At which biaxial strain in the (100) plane does the volume per atom of ZrHfO4 (P-4m2) come to 10.775 Å³, within 0.040 Å³? To answer this, r2SCAN calculations are run in the unnamed plane-wave code at several settings. Runs are available only at the following settings: -3, -1.5, 0, +1.5 and +3 %.

The starting point is 0 %, and the result there is 11.196 Å³. The next setting follows from the fact that stretching a crystal usually gives it more volume. Since the value so far is too high, the run is made at -1.5 %, and the result is 10.994 Å³.

From the last two runs, a linear estimate puts the target at about -3.1 %. The run is made at -3 %, the nearest available setting, and gives 10.793 Å³. This value matches 10.775 Å³ within the tolerance, which ends the search.